## Targeting a given ionisation energy within films that contain aluminium

Which of 12 films that contain aluminium reaches an ionisation energy of 5.42 eV, to within 0.09 eV? Candidates are calculated in turn with PBE in SIESTA. Values of the mean nearest-neighbour distance, known from earlier calculations, are given for each candidate in the table below.

```
candidate	crystal structure	film	mean nearest-neighbour distance (Å)
AlGaSbP(11-20)	P3m1	6.2 Å	2.454
AlGaAsN(11-20)	P3m1	5.4 Å	2.032
AlP(110)	zinc blende	5.8 Å	2.368
ScAlO3(001)	C2/m	11.5 Å	1.831
TaAlO4(001)	C2/m	18.6 Å	1.882
AlGaO3(100)	C2/m	5.9 Å	1.833
AlCuTe2(110)	I-42d	8.6 Å	2.602
AlGaSbAs(11-20)	P3m1	8.5 Å	2.536
Al2GaAs3(100)	I-4m2	10.0 Å	2.482
InAlN2(11-20)	–	7 Å, Al at the surface	1.916
Y2ScAlN4(11-20)	–	8 Å, Al at the surface	2.020
AlGa2Sb2As(010)	Imm2	8.6 Å	2.597
```

For films that contain aluminium, earlier results link a larger mean nearest-neighbour distance with a lower ionisation energy in most cases, which indicates where to look next.

1. The search opens with AlCuTe2(110), at 4.92 eV.
2. Since the result falls short of the target, the next choice is Al2GaAs3(100), whose mean nearest-neighbour distance of 2.482 Å is smaller. It yields 5.07 eV.
3. The next candidate, AlP(110), has a smaller mean nearest-neighbour distance of 2.368 Å, chosen because the last result was too low. Its result is 5.42 eV.

This crystal is the one sought, which ends the search after three runs.